The question is at which share of B replaced by Al the band gap of BN (wurtzite) reaches 6.62 eV, within 0.03 eV. Calculations with HSE06@PBE in GPAW are used to answer it. The atomic positions and cell shapes had been optimised with PBE in advance. Calculations are available only at 0, 16.7, 66.7, 83.3 and 100 %.

The search begins at 66.7 %, which yields 6.02 eV. Since the value is too low and one run gives no trend, a further run follows at 0 %. It gives 6.60 eV. This lies within the tolerance of the target, and the search ends.